Pressure needed for a chosen lattice thermal conductivity at 300 K in La2SO2 (P-3m1)

Question: at which pressure does the lattice thermal conductivity at 300 K of La2SO2 (P-3m1) reach 12.1 W/(m K), within 0.4 W/(m K)? We answer this with PET-OMat-S+D3(BJ) calculations in UPET 0.3.1. Only the settings 0, 2, 4, 6 and 8 GPa are available for runs.

At 0 GPa, the first calculation gives 10.9 W/(m K). The opening run used one end of the settings. Its value is below what we want. Only the settings on one side can help now. With 4 GPa, the result is 15.4 W/(m K). Drawing a straight line through the last two results gives about 1.1 GPa. The next run is at 2 GPa, the nearest option. The result is 13.0 W/(m K). The search ends without a match. The target, 12.1 W/(m K), falls between the results for the neighbouring settings 0 GPa and 2 GPa. Both miss it by more than the tolerance. 2 GPa comes closest, at 13.0 W/(m K). Interpolating linearly gives about 1.1 GPa.